### Volume per atom of NbCrN2 (Pmm2) as a function of strain along [001] under uniaxial stress, and where it meets the target

The question here is at which strain along [001] under uniaxial stress the volume per atom of NbCrN2 (Pmm2) reaches 9.35 Å³, within 0.01 Å³. I answered it with WC calculations in Quantum ESPRESSO. Keep in mind that we can run it at -1.2, 0, +1.2 and +2.4 %, and at no other setting.

The first run, at -1.2 %, gave 9.29 Å³. The value so far is too low. Since stretching a crystal usually gives it more volume, the next setting belongs on the side that corrects this, so I tried 0 %, which gives 9.35 Å³. That meets the target within the tolerance, so there was no need to go further. In all, the search used two runs.